Runs with PBEsol in Quantum ESPRESSO determine the biaxial strain in the (001) plane at which ZrHfTi2O8 (Imm2) has an effective hole mass of 2.752 mₑ, within 0.040 mₑ. Only the settings -0.8, 0, +0.8 and +1.6 % are available for this search.

At 0 %, the first calculation gives 2.142 mₑ.

The result lies below the target. A second run at +1.6 % shows the direction and gives 2.768 mₑ.

This result is close enough to 2.752 mₑ, and the search ends after two runs.